Density among crystals that contain zinc

To find which of 10 crystals that contain zinc came to a density of 6.329 g/cm³, within 0.080 g/cm³, candidates were calculated singly in SevenNet 0.13.0 with SevenNet-l3i5.

Below, the already known mean atomic mass is listed for every candidate.

| candidate | structure | mean atomic mass (u) |
|---|---|---|
| Mg5Zn2O7 | I4/mmm | 26 |
| ZnAg2SnS4 | I-4 | 66 |
| Zn7HgS8 | Pm | 57 |
| SrZn2Ge2 | I4/mmm | 73 |
| ZnCdH4 | Cmmm | 30 |
| Li2ZnCdF6 | R3 | 31 |
| LaZn2B | P6_222 | 70 |
| ZnIn2GeO6 | R-3 | 46 |
| Sr2ZnBi2 | Ibam | 132 |
| Zn6Al3GaO12 | Cm | 33 |

Earlier results for crystals that contain zinc showed that those with a higher mean atomic mass mostly had a higher density, and this guided the choice of candidates. The first candidate was ZnCdH4, whose density came out as 4.929 g/cm³. To raise the value, LaZn2B was calculated next, its mean atomic mass being 70 u and thus higher. The result was 6.313 g/cm³. The crystal therefore met the requirement, and the search stopped here.